Among 11 crystals that contain antimony, one with a band gap of 0.43 eV, within 0.03 eV, is sought. Candidates are calculated one at a time with rSCAN in VASP. Before these calculations, all structures had been relaxed with PBEsol.

The mean atomic mass of each candidate is already known:

| candidate | structure | mean atomic mass (u) |
|---|---|---|
| AlGaSbAs | P3m1 | 73.3 |
| B2SbAs | R3m | 54.6 |
| In3SbO6 | R3 | 56.2 |
| GaSb | wurtzite | 95.7 |
| Fe2Sb2P3Cl3 | Pmm2 | 55.4 |
| AlIn2SbAs2 | Imm2 | 88.0 |
| Mn2InSb | P-6m2 | 86.6 |
| Sn2Sb2Se5 | Cm | 97.3 |
| AlInSbAs | Pmm2 | 84.6 |
| AlIn3Sb4 | Pmmm | 107.3 |
| Al4Sb2AsP | Pm | 57.2 |

Among crystals that contain antimony, a higher mean atomic mass mostly goes with lower values of band gap, according to earlier results. The search uses this.

The first result, for Sn2Sb2Se5, is 0.00 eV.

The value is too low, so AlInSbAs is tried next for its lower mean atomic mass of 84.6 u. It gives 0.61 eV.

A linear estimate from the last two results points to a mean atomic mass of about 88.3 u. The nearest remaining candidate is AlIn2SbAs2, at 88.0 u, which gives 0.41 eV.

This crystal is the one looked for, found after three runs.